The goal is the biaxial strain in the (0001) plane at which W2Sn2Te3S5 (P3m1) has a density of 7.102 g/cm³, to within 0.010 g/cm³. Each run uses rev-vdW-DF2 in VASP 6.6.1. Runs are possible only at -1, -0.5, 0, +0.5 and +1 %.

The first run, at 0 %, gives 6.989 g/cm³. Current value: too low. Because stretching a crystal usually lowers its density, we move to -0.5 %. Result: 7.042 g/cm³.

By a linear estimate, the target lies at about -1.07 %. The closest available setting is -1 %, and it gives 7.096 g/cm³. The target is 7.102 g/cm³, and this result lies within the tolerance. We stop here.